Searching crystals that contain ruthenium for a chosen density

We look for a crystal among 9 crystals that contain ruthenium whose density is 10.54 g/cm³, within 0.40 g/cm³. The density is calculated with PBE, using VASP 6.6.1, for one candidate after the other. Here are the candidates with their mean atomic mass, which is known in advance.

```
candidate	structure	mean atomic mass (u)
Ir2Ru	CdI2 type	161.8
Na5RuSO2	P4/mmm	31.1
Ca3Ru	Cu3Au type	55.3
TaRu2	I4/mmm	127.7
Ho3RuP	Pm-3m	125.4
ZrRuN2	P4/mmm	55.1
IrRu5	P-6m2	116.3
KRuB	P4/mmm	50.3
Ru3B5	P-6m2	44.7
```

We can narrow the search with a trend seen in earlier results for crystals that contain ruthenium: those with a higher mean atomic mass mostly also have a higher density. We begin with Ir2Ru. Its density comes out as 18.83 g/cm³. The value lies above the target. We therefore choose a crystal with a lower mean atomic mass, namely IrRu5 (116.3 u), which gives 13.87 g/cm³. Too high. The next choice is Ca3Ru, with a lower mean atomic mass of 55.3 u, and it yields 3.45 g/cm³. The search ends without finding the crystal. As the rule guiding the search and the results so far suggest, its mean atomic mass should be between 55.3 u and 116.3 u. No candidate that has not yet been tried lies in this interval. Of the crystals computed, IrRu5 gave the closest value, 13.87 g/cm³.